## Setting the minimum direct gap of SrS (rock salt) by pressure

The question is at which pressure the minimum direct gap of SrS (rock salt) reaches 2.688 eV, within 0.010 eV. I answered it with LDA calculations in FLEUR MaX-R8.1. I took structures that had already been relaxed with r2SCAN. I can only run it at 0, 1.5, 3 and 6 GPa.

I started at 6 GPa. That gives 2.556 eV. My first run sat at the very end of the available settings. Its value came out too low. So the search can only move in one direction. I ran 3 GPa next. The result is 2.660 eV. A linear estimate through the last two runs points to about 2.2 GPa. 1.5 GPa is the nearest setting available, and it gives 2.714 eV. Between the neighbouring settings 1.5 GPa and 3 GPa, the result passes through 2.688 eV. Neither of them lands within the tolerance, though. 1.5 GPa comes closest, with 2.714 eV. If the result changed linearly between them, the target would sit at roughly 2.2 GPa.